Searching among crystals that contain tin for a given mean nearest-neighbour distance

Which of 10 crystals that contain tin reaches a mean nearest-neighbour distance of 2.3060 Å, within 0.0200 Å, is settled by calculation. With SevenNet-l3i5+D3(BJ) in SevenNet, the candidates are treated one at a time. For every candidate the mean atomic mass is already known, and the table below lists it.

| candidate | structure | mean atomic mass (u) |
|---|---|---|
| Ba2ZrSnO6 | P4/mmm | 58.06 |
| Pt2Sn2SeS7 | Cm | 77.58 |
| ZnCu2SnSeS3 | P1 | 60.79 |
| Ba2TiSnO6 | P4/mmm | 53.72 |
| Hf2Sn2Se3S5 | Cm | 82.63 |
| ZnSnO2 | P2_1/m | 54.02 |
| Ca2SnPbF8 | P4mm | 46.50 |
| MgZnSn2O6 | Pmc2_1 | 42.31 |
| SrSnO3 | I4/mcm | 50.87 |
| SiGe2SnO8 | Immm | 35.00 |

For crystals that contain tin, previous results indicate that the mean atomic mass and the mean nearest-neighbour distance tend to rise together, those with a higher mean atomic mass mostly having a larger mean nearest-neighbour distance. We use this to pick candidates.

The first candidate is Hf2Sn2Se3S5, whose mean nearest-neighbour distance comes out as 2.5849 Å.

Since the value is too high, the next candidate is ZnCu2SnSeS3, with a lower mean atomic mass of 60.79 u. Its result is 2.3179 Å.

This crystal satisfies the search, which ends here after two runs.